Calculations with r2SCAN+D3(BJ), run in VASP, are used to find the biaxial strain in the (100) plane that gives BeCl2 (Ibam) an in-plane stress of -0.562 GPa within 0.100 GPa. Runs can be carried out at the following settings only: -2, -1, +1 and +2 %.

At +2 %, the first calculation yields 0.921 GPa. The value obtained is too high. Physically, more stretching needs more tensile stress. The search accordingly proceeds to +1 %, with a result of 0.472 GPa.

A linear estimate through the two latest runs gives about -1.3 %. The run at the nearest setting, -1 %, yields -0.503 GPa. This result, -0.503 GPa at -1 %, meets the target of -0.562 GPa. The search ends after three runs.